# Candidate search for a specified band gap among crystals of three elements

This search looked for a crystal among 8 crystals of three elements whose band gap was 2.0 eV to within 0.2 eV. Each candidate was calculated separately with optPBE-vdW in VASP. Before these calculations, the structures had been relaxed with HSE06.

For each candidate, the mean atomic mass was known beforehand:

| candidate | structure | mean atomic mass (u) |
|---|---|---|
| GeCO4 | I-4 | 24.77 |
| TiGeO4 | I-4 | 30.75 |
| MgZn2N2 | P-3m1 | 36.62 |
| Ti3Pb2O8 | C2/m | 52.77 |
| SiGeO4 | I-4 | 27.45 |
| Cd5S4O | I-4m2 | 70.63 |
| GeSnO4 | I-4 | 42.56 |
| Ba2Sn3O8 | C2/m | 58.37 |

The choice was guided by earlier results for crystals of three elements: in most of them, a higher mean atomic mass came with a smaller band gap.

The first candidate was GeSnO4, with a band gap of 2.9 eV. Being too high, the value called for a crystal with a higher mean atomic mass. Ti3Pb2O8, at 52.77 u, was chosen and gave 1.9 eV. Its result lay close enough to the target of 2.0 eV, so this was the crystal that was looked for.